The question addressed here is at which thickness of a film with (110) faces the minimum direct gap of GaAs (zinc blende) reaches 0.76 eV, within 0.02 eV, and it is answered by PBE calculations in GPAW 26.7.0. Calculations are available only at 6.1, 10.2, 14.2 and 18.3 Å, so the answer can be given only in terms of these settings.

The first run, at 18.3 Å, gives 0.66 eV. The opening run used a setting at the limit of the range, and its value turned out to be too low. This left only one side of the range open, so the search moved on to 14.2 Å, where the value was 0.76 eV. The result is thus within the tolerance, which concludes the search after two runs.